The question is at which biaxial strain in the (001) plane the mean nearest-neighbour distance of Si2GeC (Cm) reaches 2.0673 Å, to within 0.0010 Å. We answer it by calculation with PBEsol in VASP 6.6.1. It is worth stating the constraint explicitly: the only settings available for runs are -1.5, -0.75, 0, +0.75 and +1.5 %.

The first run, at −0.75 %, gives 2.0513 Å.

The value so far is too low. Since stretching a crystal usually moves its atoms apart, the next setting should lie on the side this indicates, and so we take 0 %, which gives 2.0568 Å.

If we draw a straight line through the last two points, it meets the target near +1.43 %. We take +1.5 %, the closest setting we have, and obtain 2.0679 Å.

That settles it. At +1.5 %, the result of 2.0679 Å lies within the tolerance, after three runs.

Set out in sequence, the runs just described are as follows.

```
strain (%)  mean nearest-neighbour distance (Å)
−0.75                                    2.0513
0                                        2.0568
1.5                                      2.0679
```